Selection of a crystal with a chosen mean nearest-neighbour distance from crystals with the Heusler structure that contain silicon

The goal is a crystal with a mean nearest-neighbour distance of 2.5531 Å, within 0.0060 Å, from among 12 crystals with the Heusler structure that contain silicon. Each candidate is computed separately using r2SCAN in the unnamed code. The candidates and their known mean atomic masses are listed here.

```
candidate  mean atomic mass (u)
MnFe2Si                    48.7
LiIr2Si                   104.9
FeCo2Si                    50.4
MnCo2Si                    50.2
TiFe2Si                    46.9
LiPd2Si                    62.0
TiRu2Si                    69.5
ZnNi2Si                    52.7
MgCo2Si                    42.6
LiCo2Si                    38.2
VCo2Si                     49.2
CrCo2Si                    49.5
```

Earlier results for crystals with the Heusler structure that contain silicon show that those with a higher mean atomic mass mostly have a larger mean nearest-neighbour distance. This guides the choice.

The search starts with CrCo2Si, which gives 2.4203 Å.

Since the value is too low, the search moves to a higher mean atomic mass. TiRu2Si, with 69.5 u, gives 2.5807 Å.

A straight line through the two most recent points reaches the target at a mean atomic mass of roughly 66.1 u. The nearest candidate left is LiPd2Si, at 62.0 u, and its result is 2.5567 Å.

This crystal is the one sought, and the search ends.